At which biaxial strain in the (110) plane does the density of TaW3 (Pm-3n) reach 18.46 g/cm³, within 0.03 g/cm³? This is answered with PBEsol calculations in VASP. Only the following settings can be run: -2, -1, 0, +1 and +2 %.

At -2 % the result is 18.82 g/cm³.

The value so far is too high. Since stretching a crystal usually lowers its density, the next setting should lie on the side that corrects this, so the next run uses -1 %. It gives 18.65 g/cm³.

Drawing a straight line through the last two points puts the target near +0.1 %. We run at 0 %, the closest setting, and get 18.47 g/cm³.

That is close enough to the target 18.46 g/cm³, and the search ends after three runs.